Goal of this search: a volume per atom of 11.58 Å³ for Al4C3 (R-3m), with a tolerance of 0.02 Å³. The setting varied is biaxial strain in the (0001) plane. Calculations use PBEsol in VASP. We may pick from -1, -0.5, 0, +0.5 and +1 %. No other setting can be run.

We start at 0 %. The result is 11.49 Å³. Here the result is too low. It is known that stretching a crystal usually gives it more volume. Following this, we try +1 %. It yields 11.68 Å³.

Next comes a linear estimate. The last two runs point to about +0.47 %. At +0.5 %, the closest setting, the result is 11.58 Å³. This is within the tolerance. The search ends.